Among 16 crystals of three elements, a crystal with a longitudinal speed of sound of 12.2 km/s, within 0.1 km/s, is sought. Each longitudinal speed of sound comes from a PBEsol+D3 calculation in SIESTA, done one candidate after another.

Each candidate's mean atomic mass is known beforehand and shown in the table below.

| candidate | structure | mean atomic mass (u) |
|---|---|---|
| Rb4ClF3 | Pm-3m | 54.29 |
| ZnIn2O4 | spinel | 51.29 |
| MgBe2N2 | P-3m1 | 14.07 |
| MgBe2As2 | P-3m1 | 38.43 |
| NaClO3 | P2_1/m | 21.29 |
| Ca4H3F5 | P-43m | 21.53 |
| CdZnS2 | R3m | 60.48 |
| Ga2SbP | P-4m2 | 73.05 |
| ZnCdSe2 | P3m1 | 83.93 |
| CuAsN2 | I-42d | 41.62 |
| Ca2AsCl | R-3m | 47.63 |
| AlTlSe2 | I4/mcm | 97.33 |
| K3NaH4 | Pm-3m | 18.04 |
| LiZnP | half-Heusler | 34.43 |
| MgGeN2 | P3m1 | 31.24 |
| Ga3InAs4 | P-43m | 77.96 |

The choice is guided by earlier results for crystals of three elements: those with a higher mean atomic mass mostly have a lower longitudinal speed of sound. Ga3InAs4 is the first candidate. Its longitudinal speed of sound is 4.7 km/s. Since the result is too low, K3NaH4 is chosen for its lower mean atomic mass (18.04 u). It gives 4.6 km/s. With K3NaH4, the result moved away from the target, against expectation from mean atomic mass. Other factors play a part, and the search goes on. MgBe2N2 follows, as its mean atomic mass of 14.07 u is lower and the last result was too low. The result is 12.1 km/s. With the target of 12.2 km/s met within the tolerance, this crystal is the one that was looked for.